Suppose a minimum direct gap of 1.460 eV is required, within 0.200 eV. Which of 14 crystals of space group Imm2 provides it? We calculate candidates one at a time, using VASP with r2SCAN. The crystal structures used here had previously been relaxed with PBE.

The mean atomic mass of each candidate is already known and listed below.

| candidate | mean atomic mass (u) |
|---|---|
| Cd3Se2S | 88 |
| LaLuAl2O6 | 46 |
| CaHfAl2O6 | 37 |
| Zn3TeSeS | 72 |
| LuYGaN3 | 63 |
| AlGaInP3 | 51 |
| Al2B3PN4 | 17 |
| AlGa2In2Sb5 | 100 |
| AlIn2Sb2As | 96 |
| Ga7Sb4P3 | 76 |
| SrHfAl2O6 | 42 |
| NaNO2 | 17 |
| BaHfAl2O6 | 47 |
| ScAlInN3 | 38 |

To guide the choice, we use a trend from earlier results for crystals of space group Imm2: those with a higher mean atomic mass mostly have a smaller minimum direct gap.

1. To start, we take AlGaInP3, which gives 1.776 eV.
2. To bring the value down, LuYGaN3 is calculated (mean atomic mass 63 u, higher): 1.993 eV.
3. Against the rule of thumb, the result for LuYGaN3 moved away from the target, so mean atomic mass is not all that counts. The search continues. To bring the result down, the search picks a crystal with a higher mean atomic mass: Ga7Sb4P3 (76 u). It gives 0.296 eV.
4. From a linear estimate, the target corresponds to a mean atomic mass near 67 u. The closest remaining crystal is Zn3TeSeS, at 72 u, and its result is 1.488 eV.

Since this crystal meets the target, the search is complete after four runs.